# Search among crystals of space group P3m1 that contain sulfur for a target density

Among 13 crystals of space group P3m1 that contain sulfur, we look for one with a density of 7.792 g/cm³ within 0.200 g/cm³. The density is calculated for one candidate at a time with PET-MAD-S 1.6 in UPET.

Below, each candidate is listed with its known mean atomic mass.

```json
[
  {"candidate": "Ge2SnTe2S", "mean atomic mass (u)": 92},
  {"candidate": "Zn3SeS2", "mean atomic mass (u)": 57},
  {"candidate": "Zn2Cd2TeSe2S", "mean atomic mass (u)": 84},
  {"candidate": "Ca2Zn2SeS3", "mean atomic mass (u)": 48},
  {"candidate": "Hg4TeSe2S", "mean atomic mass (u)": 140},
  {"candidate": "BeHgS2", "mean atomic mass (u)": 68},
  {"candidate": "CdCuS2", "mean atomic mass (u)": 60},
  {"candidate": "AlAgS2", "mean atomic mass (u)": 50},
  {"candidate": "MgCu5Se3S3", "mean atomic mass (u)": 56},
  {"candidate": "Hg3SeS2", "mean atomic mass (u)": 124},
  {"candidate": "Cd3SeS2", "mean atomic mass (u)": 80},
  {"candidate": "MgCd2S3", "mean atomic mass (u)": 58},
  {"candidate": "Hg4Se3S", "mean atomic mass (u)": 134}
]
```

Earlier results are available for crystals of space group P3m1 that contain sulfur. They show that the density mostly rises with the mean atomic mass, so a higher mean atomic mass points to a higher density. This guides the selection.

The first calculation, for CdCuS2, gives 4.748 g/cm³. The result is below the target. A higher mean atomic mass is chosen next: Hg3SeS2, with 124 u, which gives 7.547 g/cm³. Drawing a straight line through the last two results gives a mean atomic mass near 130 u. Hg4Se3S, with a mean atomic mass of 134 u, is the nearest candidate left and yields 7.701 g/cm³. The result agrees with the target of 7.792 g/cm³ within the tolerance. This crystal is the one looked for.